Searching crystals of space group Cm for a target band gap

The aim is to find, among 11 crystals of space group Cm, a crystal whose band gap comes to 0.61 eV within 0.10 eV. The band gap of one candidate at a time is calculated with revPBE in GPAW. The crystal structures used here had already been relaxed with PBEsol before these calculations were run. The table below gives the mean atomic mass of each candidate, which was already known before the search began.

| candidate | mean atomic mass (u) |
|---|---|
| MgZnSi2O6 | 24 |
| LiTaNbAgTe6 | 115 |
| Cd3Se2S | 88 |
| ZnCoO2 | 39 |
| MgZnGe2O6 | 33 |
| Sc3GaInN5 | 39 |
| MgZnSn2O6 | 42 |
| Cd6TeSe4S | 96 |
| AlGa3AsP3 | 50 |
| YAl4GaN6 | 29 |
| AlGa4In3Sb8 | 102 |

In earlier results for crystals of space group Cm, a smaller band gap mostly appears together with a higher mean atomic mass, and the search used this relation to decide which candidates to calculate.

The search begins with Sc3GaInN5, and the calculation gives 1.11 eV.

Being above the target, this calls for a higher mean atomic mass. The next candidate is therefore MgZnSn2O6, whose mean atomic mass of 42 u leads to 1.73 eV.

Contrary to the rule of thumb, MgZnSn2O6 took the value further from the target. The mean atomic mass evidently does not decide the outcome by itself, and the search goes on. Since the value lies above the target, the search moves to a higher mean atomic mass and takes Cd3Se2S (88 u), which yields 0.87 eV.

A linear estimate from the last two results suggests a mean atomic mass of about 102 u. Among the crystals not yet calculated, AlGa4In3Sb8 is the closest, at 102 u, and its result is 0.00 eV.

According to a linear estimate based on the last two results, a mean atomic mass of about 92 u should meet the target. Of the remaining candidates, Cd6TeSe4S lies closest at 96 u, and the calculation returns 0.58 eV.

This crystal is therefore the one the search was looking for, found after five runs.